The question is which of 11 crystals of three elements reaches a minimum optical phonon frequency of 170 cm⁻¹, with a tolerance of 3 cm⁻¹. PET-MAD-S 1.6 calculations in UPET test one candidate at a time.

Earlier calculations give the mean nearest-neighbour distance of each candidate, as listed below.

\begin{tabular}{lrr}
\hline
candidate & structure & mean nearest-neighbour distance (Å) \\
\hline
Zr3HfN4 & R-3m & 2.2759 \\
In2WO6 & P4\_2/mnm & 1.9673 \\
NaZrAl4 & Pm & 2.8194 \\
Cd2SbI & P4/mmm & 3.0646 \\
LiBC & P6\_3/mmc & 1.8381 \\
InAgSe2 & I-42d & 2.6197 \\
Zn5Te4S & R3m & 2.5495 \\
GaPd2Sb & Pmn2\_1 & 2.5872 \\
BaPb2As2 & P-3m1 & 2.9625 \\
BaPtSn & P2\_13 & 2.8216 \\
Cu2AgSb & P3m1 & 2.5902 \\
\hline
\end{tabular}

For crystals of three elements, earlier results show that the minimum optical phonon frequency is mostly lower when the mean nearest-neighbour distance is larger, so the next candidate is chosen with that in mind. BaPtSn comes first. Its minimum optical phonon frequency is 43 cm⁻¹. That lies below the target. Choosing a smaller mean nearest-neighbour distance leads to LiBC, at 1.8381 Å, which gives 171 cm⁻¹. This crystal is the one that was looked for, so the search ends here.